**Finding the pressure that gives MnSe (rock salt) the wanted lattice parameter a**

We seek the pressure at which MnSe (rock salt) attains a lattice parameter a of 3.724 Å to within 0.005 Å, determining it through PBE calculations in GPAW. In practice this question can only be addressed at 0, 2, 4 and 6 GPa, since these are the only settings at which runs are possible.

At 0 GPa, the initial calculation yields 3.820 Å. The result so far was too high, and since pressure usually shortens the lattice parameters, the next run used 2 GPa, which gave 3.786 Å. The last two results, joined by a straight line, point to a setting of about 5.6 GPa. The nearest one, 6 GPa, gives 3.726 Å. This value is within the tolerance of the target, so no further runs were needed, and the search was complete after three runs.